Selection of films with (110) faces by ionisation energy

Among 13 films with (110) faces, one with an ionisation energy of 6.12 eV, within 0.10 eV, was sought. Each candidate was calculated in turn with LDA in CP2K. Relaxed structures were taken from prior PBEsol calculations. Values of the band gap were available from earlier calculations for all candidates. They are collected in the table below.

```json
[
  {"candidate": "Al2O3(110)", "crystal structure": "C2/m", "film": "5.7 Å", "band gap (eV)": 3.85},
  {"candidate": "NaBS2(110)", "crystal structure": "P2_1/c", "film": "8.5 Å", "band gap (eV)": 1.99},
  {"candidate": "MgSiP2(110)", "crystal structure": "I-42d", "film": "12.2 Å", "band gap (eV)": 1.14},
  {"candidate": "YN(110)", "crystal structure": "rock salt", "film": "3.4 Å", "band gap (eV)": 0.85},
  {"candidate": "NaC(110)", "crystal structure": "I4_1/acd", "film": "11.9 Å", "band gap (eV)": 3.18},
  {"candidate": "AgAsPI(110)", "crystal structure": "Pmm2", "film": "5.5 Å", "band gap (eV)": 0.28},
  {"candidate": "Si2N2O(110)", "crystal structure": "–", "film": "9 Å, N at the surface", "band gap (eV)": 3.84},
  {"candidate": "ZrGeTe4(110)", "crystal structure": "Cmc2_1", "film": "7.7 Å", "band gap (eV)": 0.55},
  {"candidate": "NaTlGeF6(110)", "crystal structure": "F-43m", "film": "11.7 Å", "band gap (eV)": 5.07},
  {"candidate": "Si4PN3O2(110)", "crystal structure": "–", "film": "9 Å, P at the surface", "band gap (eV)": 1.83},
  {"candidate": "CsBrF(110)", "crystal structure": "I4/mmm", "film": "12.1 Å", "band gap (eV)": 2.47},
  {"candidate": "ZnS(110)", "crystal structure": "zinc blende", "film": "3.8 Å", "band gap (eV)": 2.86},
  {"candidate": "Sc2GaInN4(110)", "crystal structure": "P4/mmm", "film": "9.0 Å", "band gap (eV)": 0.19}
]
```

For films with (110) faces, earlier results indicated that the ionisation energy is mostly higher where the band gap is larger. This was used to pick candidates. The first candidate was YN(110), with an ionisation energy of 3.02 eV. This was too low, so a crystal with a larger band gap came next: NaTlGeF6(110), with a band gap of 5.07 eV. It gave 7.86 eV. The straight line through the two latest results met the target at a band gap of about 3.55 eV, and Si2N2O(110), at 3.84 eV, was the nearest candidate left. It gave 7.17 eV. A straight line through the last two results put the target at a band gap of about 1.97 eV. Of the crystals left, NaBS2(110) came nearest (1.99 eV), and it gave 5.18 eV. A linear estimate from the last two results placed the target near a band gap of 2.86 eV. The closest remaining candidate was ZnS(110), at 2.86 eV, which gave 6.12 eV. This crystal met the target of 6.12 eV and was therefore the one sought.